### Using the share of As replaced by Sb to reach a given lattice parameter c for ZnSiAs2 (I-42d)

We look for the share of As replaced by Sb that brings the lattice parameter c of ZnSiAs2 (I-42d) to 10.95 Å, with a tolerance of 0.05 Å, using r2SCAN calculations in the unnamed code. The runs are restricted to 0, 25, 50, 75 and 100 %, and no other settings can be used.

We start at 75 %, which gives 11.68 Å. That value is too high, but a single run does not show in which direction to move. A second run at 25 % gives 11.17 Å. From a straight line through the two most recent points, the target lies near 3 %. At 0 %, the nearest available setting, the result is 10.93 Å. This is within the tolerance, so the search stops here.